### CoIrRuW (Pmmm): finding the strain along [100] under uniaxial stress that gives the wanted maximum zone-centre phonon frequency without LO shift

The task: find the strain along [100] under uniaxial stress at which CoIrRuW (Pmmm) has a maximum zone-centre phonon frequency without LO shift of 207 cm⁻¹, within 1 cm⁻¹. We use MACE-MPA-0 in MACE for each run. Only a fixed set of settings can be run: -1.5, -0.75, 0, +0.75 and +1.5 %.

The first try is at 0 %, and it gives 203 cm⁻¹.

The result is too low. To see which way to go, we need a second run. At -1.5 % we get 208 cm⁻¹.

That is within the tolerance, so the search stops here.